Goal: find the pressure at which Sn (I4_1/amd) has a basal-plane product of resistivity and mean free path of 7.711 ×10⁻¹⁶ Ω m² within 0.006 ×10⁻¹⁶ Ω m², using LDA calculations in SIESTA 5.4.2. Runs are possible only at 0, 1, 2 and 3 GPa.

A first calculation at 0 GPa returns 7.766 ×10⁻¹⁶ Ω m². Too high: that was the outcome of the first run, made at the end of the available range. With the search now confined to one side, 1 GPa is tried next and gives 7.746 ×10⁻¹⁶ Ω m². By a linear estimate, the target lies at about 2.8 GPa. Running at the nearest setting, 3 GPa, yields 7.645 ×10⁻¹⁶ Ω m². A straight line through the last two runs reaches the target at about 1.7 GPa. The nearest available setting, 2 GPa, gives 7.708 ×10⁻¹⁶ Ω m². This falls within the tolerance, so the search for 7.711 ×10⁻¹⁶ Ω m² ends with four runs.